Tuning the lattice parameter c of AlB5N6 (Cm) by pressure

I wanted to find the pressure at which AlB5N6 (Cm) had a lattice parameter c of 4.307 Å, to within 0.003 Å, and ran GFN1-xTB calculations in tblite 0.8.0 to find it. The set of settings open to calculation was 0, 4, 8 and 16 GPa, and nothing else.

At 0 GPa, the first result was 4.374 Å. With the result too high, I used the fact that pressure usually shortens the lattice parameters to pick the side of the next step. 4 GPa gave 4.356 Å. A linear estimate from the previous two points gave about 14.9 GPa. I ran the nearest available setting, 16 GPa, which gave 4.307 Å. That matched the target of 4.307 Å within the tolerance, so I stopped.